### Finding the pressure at which TiMoTe2Se2 (Pm) reaches a wanted mean nearest-neighbour distance

Problem: at which pressure does the mean nearest-neighbour distance of TiMoTe2Se2 (Pm) reach 2.5910 Å, within 0.0005 Å? I answer this with PBE+D3(BJ) calculations in VASP. Runs are only possible at 0, 0.5, 1 and 1.5 GPa.

Starting at 0 GPa, I get 2.5981 Å. 1 GPa is the next setting I try, because the value is too high and pressure usually brings the atoms closer together. It yields 2.5923 Å. The direction was right, the step too small, so I try 1.5 GPa further on, which gives 2.5896 Å. The target of 2.5910 Å lies between the results for 1 GPa and 1.5 GPa, which are neighbouring settings, but neither result is within the tolerance. The closest is 1 GPa, with 2.5923 Å. A straight line between the two results reaches the target at about 1.24 GPa.